## Targeting a given longitudinal speed of sound within crystals that contain vanadium

The candidates are 10 crystals that contain vanadium, and the target is a longitudinal speed of sound of 5.085 km/s, within 0.080 km/s. Calculations with SevenNet-l3i5 in SevenNet treat them one at a time. Known values of mean atomic mass for the candidates are as follows.

| candidate | mean atomic mass (u) |
|---|---|
| TaVC2 (P-6m2) | 64 |
| NbVMo (I4mm) | 80 |
| TiV2MoN4 (P-3m1) | 38 |
| VFeIrGe (F-43m) | 93 |
| VC (rock salt) | 31 |
| TaVC2 (P4/mmm) | 64 |
| TaVN2 (P-6m2) | 65 |
| VWN (R3m) | 83 |
| VMoC (R3m) | 53 |
| V12AlSn3 (Fm-3) | 62 |

Earlier results for crystals that contain vanadium show that those with a higher mean atomic mass mostly have a lower longitudinal speed of sound, and this guides the choice of candidates. Calculation starts with TiV2MoN4, whose longitudinal speed of sound comes out at 7.126 km/s. The value is too high, which points to a higher mean atomic mass. The next candidate, TaVN2 at 65 u, gives 6.513 km/s. Since the result exceeds the target, the next choice is VWN, whose mean atomic mass of 83 u is higher. It yields 5.095 km/s. This is the crystal that matches 5.085 km/s, found after three runs.